# Adjusting thickness of a film with (11-20) faces in WMoN2 (P-6m2) until the mean nearest-neighbour distance matches the target

Using PBEsol in VASP 6.6.1, I vary the thickness of a film with (11-20) faces until the mean nearest-neighbour distance of WMoN2 (P-6m2) is 2.0767 Å to within 0.0020 Å. My runs have to be done at one of 4.3, 5.7, 7.1 and 8.5 Å.

I started at 8.5 Å and got 2.1050 Å. My starting point was already at the end of the range, and the result there was too high. That leaves only one direction to go, so the next run was 5.7 Å, which gave 2.0774 Å. Done. 5.7 Å gives 2.0774 Å, close enough to 2.0767 Å.